### Setting the density of CuBiSbCl (P3m1) by pressure

Task: find the pressure at which the density of CuBiSbCl (P3m1) reaches 6.627 g/cm³, within 0.020 g/cm³. Calculations use LDA in CP2K. We can run at 0, 0.5, 1 and 2 GPa and at no other setting.

At 0 GPa, the first calculation gives 6.270 g/cm³.

It is known that pressure raises the density. The value is too low, so 1 GPa is the next setting. It gives 6.474 g/cm³.

The last two points, joined by a straight line, hit the target near 1.75 GPa. Next run: 2 GPa. Result: 6.638 g/cm³.

The result is close enough to 6.627 g/cm³. The search ends here, after three runs.